Which biaxial strain in the (001) plane brings the volume per atom of TaNb3VN5 (Cm) to 10.274 Å³, within 0.030 Å³? PET-OMat-S calculations in UPET give the answer. The only available settings are -3.6, -2.4, -1.2 and 0 %.

The first run, at 0 %, gives 10.622 Å³.

Stretching a crystal usually gives it more volume. With the current value too high, the next setting is −2.4 %, which yields 10.274 Å³.

That is close enough to the target of 10.274 Å³, and the search stops after two runs.